Among 11 crystals of space group I4/m, we search for one with a transverse speed of sound of 2.076 km/s, within 0.100 km/s. Candidates are calculated one at a time with PET-OMat-S in UPET. Each candidate's mean nearest-neighbour distance, as obtained in earlier calculations, is given in the table.

| candidate | mean nearest-neighbour distance (Å) |
|---|---|
| Sr2CdMoS6 | 2.558 |
| V5CN4 | 2.020 |
| Nb4C5 | 2.184 |
| Al2TeSe4 | 2.493 |
| Hf5P4C | 2.440 |
| Sc4InN5 | 2.217 |
| Hf5Se4 | 2.765 |
| Sc4GaN5 | 2.223 |
| Fe4Ni | 2.463 |
| Sc4AlN5 | 2.173 |
| ThAl4C4 | 2.071 |

The choice is guided by earlier results for crystals of space group I4/m: where the mean nearest-neighbour distance is larger, the transverse speed of sound is mostly lower.

First, Sc4InN5 is calculated: 5.024 km/s.

The value is above the target. A candidate with a larger mean nearest-neighbour distance, Hf5Se4 at 2.765 Å, gives 2.120 km/s.

Hf5Se4 gives 2.120 km/s and so meets the target, after two runs.